I looked for the pressure at which the volume per atom of AlNi (CsCl type) reaches 11.290 Å³, within 0.030 Å³, by calculating it with SCAN in VASP 6.6.1. Only 0, 4, 8 and 12 GPa can be used as settings.

I started at 0 GPa, which gives 11.532 Å³. At this point the result was too high. It is known that pressure lowers the volume per atom, so the next run used 8 GPa and gave 11.108 Å³.

A straight line through the last two runs reaches the target at about 4.6 GPa. The nearest available setting is 4 GPa, which gives 11.303 Å³. That is close enough to the target of 11.290 Å³, and no further runs were needed.